Matching a target minimum direct gap within crystals of three elements

Looking among 11 crystals of three elements for a minimum direct gap of 4.017 eV within 0.100 eV. Minimum direct gap is calculated for one candidate at a time, with PBE+U in GPAW. Structures were relaxed beforehand with PBEsol.

Candidates and their known mean atomic mass:

| candidate | structure | mean atomic mass (u) |
|---|---|---|
| LiVF3 | R-3 | 22.98 |
| Mg3BeO4 | P3m1 | 18.24 |
| CuBiTe2 | Pnma | 131.93 |
| MgMoO4 | Cmcm | 30.71 |
| TiWO5 | Pmc2_1 | 44.53 |
| Li8HfO6 | R-3 | 22.00 |
| VPO5 | P4/n | 23.13 |
| Cu4SO | P-43m | 50.37 |
| VPO5 | P4/nmm | 23.13 |
| GaCuO2 | P6_3/mmc | 41.32 |
| VGaO4 | Cmmm | 30.78 |

Among crystals of three elements, a higher mean atomic mass has mostly gone with a smaller minimum direct gap in earlier results. The choice follows this.

1. Start with VPO5 (P4/nmm). Its minimum direct gap is 2.039 eV.
2. The result is too low, so Mg3BeO4 follows, its mean atomic mass lower at 18.24 u. Result 4.064 eV.

It is within tolerance, so this is the crystal sought.